We look for the share of P replaced by Sb at which InP (zinc blende) has a longitudinal speed of sound of 3.51 km/s, within 0.06 km/s, using PBEsol in VASP. The set of possible settings is limited to 0, 25, 50, 75 and 100 %.

Our first run is at 50 %. It yields 4.00 km/s.

This is too high, and one run does not tell us which way to go. A second run at 0 % gives 4.77 km/s.

A straight line through the last two runs reaches the target at about 82 %. The nearest available setting is 75 %, which gives 3.74 km/s.

From the last two runs, a linear estimate places the target at about 92 %. At 100 %, the nearest available setting, we obtain 3.51 km/s.

That is close enough to the target of 3.51 km/s, and the search stops.